# A search over crystals that contain iridium for a chosen formation energy

We search 14 crystals that contain iridium for a formation energy of −0.257 eV/atom, allowing a deviation of 0.040 eV/atom. The calculations, one candidate at a time, use LDA in SIESTA. Before starting, we gather the mean nearest-neighbour distance of each candidate from earlier calculations in the following table.

```
candidate      structure  mean nearest-neighbour distance (Å)
Al7Ir               Cmmm                                 2.71
Pd3Ir         Cu3Au type                                 2.70
IrSe2               Pa-3                                 2.49
NiPdIr2Si4            Pm                                 2.36
AlIrO4            I4_1md                                 1.87
TaIrSi2           Pmc2_1                                 2.40
Al4NiAgIr2          Cmmm                                 2.55
InIrAs      half-Heusler                                 2.66
CoCuRhIr            P3m1                                 2.53
Al4NiIr2Ru          Cmmm                                 2.52
Ir3Ru3W2           P-6m2                                 2.67
PtIrTe2S2             Cm                                 2.48
IrW               P4/mmm                                 2.74
PdIrSi2           Pmn2_1                                 2.38
```

Since earlier results for crystals that contain iridium show that those with a larger mean nearest-neighbour distance mostly have a higher formation energy, we let the mean nearest-neighbour distance guide our choice.

1. We begin the search with NiPdIr2Si4, obtaining a formation energy of −0.667 eV/atom.
2. Since we are below the target, the next candidate should have a larger mean nearest-neighbour distance. We choose Al4NiIr2Ru, whose mean nearest-neighbour distance is 2.52 Å, and get −0.851 eV/atom.
3. The rule of thumb fails for Al4NiIr2Ru, whose result lies further from the target than before. The mean nearest-neighbour distance alone does not settle the matter, and we carry on. Since we are below the target, the next candidate should have a larger mean nearest-neighbour distance. We choose Al7Ir, whose mean nearest-neighbour distance is 2.71 Å, and get −0.240 eV/atom.

The search among the crystals is complete, since this one meets the target of −0.257 eV/atom.